For YAl2InN4 (P-42m), the share of N replaced by C is varied until the gap between filled and empty levels is within 0.04 eV of 0.77 eV. All runs use PBEsol in VASP 6.6.1. The permitted settings are 0, 6.25, 12.5 and 25 %. No other values can be requested.

Run 1: 25 %, result 0.31 eV.

6.25 % is run second. The first run used an extreme setting and gave too low a value, which leaves only settings on one side. The value for 6.25 % is 0.77 eV. The result matches 0.77 eV within the tolerance. The search ends after two runs.